The question is at which pressure the mean nearest-neighbour distance of SrSiO3 (cubic perovskite) equals 1.9655 Å, to within 0.0020 Å. It is answered by r2SCAN calculations carried out in the unnamed plane-wave code. Runs are available only at the following settings: 0, 5, 10 and 15 GPa.

Starting at 0 GPa, the result is 1.9804 Å. Because pressure usually brings the atoms closer together, and the value obtained so far is too high, the search moves to 10 GPa. This run gives 1.9542 Å. A straight line through the last two runs reaches the target at about 5.7 GPa. The nearest available setting is 5 GPa, which gives 1.9667 Å. The tolerance is met. No further runs are made.